Which of the films with (11-20) faces has the wanted electron affinity

Which of 15 films with (11-20) faces has an electron affinity of 4.320 eV, within 0.100 eV? The electron affinity is calculated for one candidate at a time, with HSE06 in VASP. Structures come from an earlier relaxation with PBEsol. The following table gives the band gap of each candidate. All values come from earlier calculations.

\begin{tabular}{lrrr}
\hline
candidate & crystal structure & film & band gap (eV) \\
\hline
ScInSeS(11-20) & – & 7 Å, Se at the surface & 1.8 \\
MgSnN2(11-20) & R3m & 5.1 Å & 1.1 \\
GaTlAsP(11-20) & R3m & 4.1 Å & 1.9 \\
Mg2TeS(11-20) & P3m1 & 10.7 Å & 3.3 \\
MgCdSe2(11-20) & R3m & 4.3 Å & 3.4 \\
In3SbAs2(11-20) & P3m1 & 4.4 Å & 2.0 \\
ScAgS2(11-20) & R3m & 7.4 Å & 2.8 \\
Zn2Hg2TeS3(11-20) & – & 8 Å, Te at the surface & 2.4 \\
CuScO2(11-20) & – & 10 Å, Sc at the surface & 3.5 \\
AlBP2(11-20) & R3m & 7.0 Å & 1.5 \\
Gd2O3(11-20) & – & 7 Å, Gd at the surface & 3.7 \\
YScAlN3(11-20) & P3m1 & 9.5 Å & 2.0 \\
In2AsP(11-20) & R3m & 6.3 Å & 1.0 \\
MgZnPI(11-20) & P3m1 & 4.3 Å & 3.1 \\
ScGaN2(11-20) & P3m1 & 5.0 Å & 2.6 \\
\hline
\end{tabular}

Earlier results for films with (11-20) faces show a trend. Those with a larger band gap mostly have a smaller electron affinity. This guides the choice of the next candidate.

1. First: ScInSeS(11-20). Result: 3.301 eV.
2. The result is below the target. MgSnN2(11-20) has a smaller band gap (1.1 eV) and is tried next. It gives 4.603 eV.
3. Drawing a straight line through the last two results gives a band gap of about 1.3 eV. AlBP2(11-20), at 1.5 eV, is the nearest candidate left. Its result is 4.336 eV.

This is the crystal that was looked for. The search ends here.